**Finding the biaxial strain in the (0001) plane that gives WMoSe2S2 (P-6m2) a chosen mean nearest-neighbour distance**

At what biaxial strain in the (0001) plane does the mean nearest-neighbour distance of WMoSe2S2 (P-6m2) come to 2.4686 Å, within 0.0020 Å? To answer this, we carried out MACE-MPA-0+D3(BJ) calculations with MACE. The setting can take only the values -4.5, -3, -1.5 and 0 %, and no other values were available for the calculations.

The first run, at 0 %, gives 2.4720 Å. At this point the value is too high. It is known that stretching a crystal usually moves its atoms apart. Following this, we chose -1.5 %, which gives 2.4632 Å. The target of 2.4686 Å lies between the results for the neighbouring settings -1.5 % and 0 %, but neither result is within the tolerance. The closest is 0 %, with 2.4720 Å. A straight line between the two results reaches the target at about -0.6 %.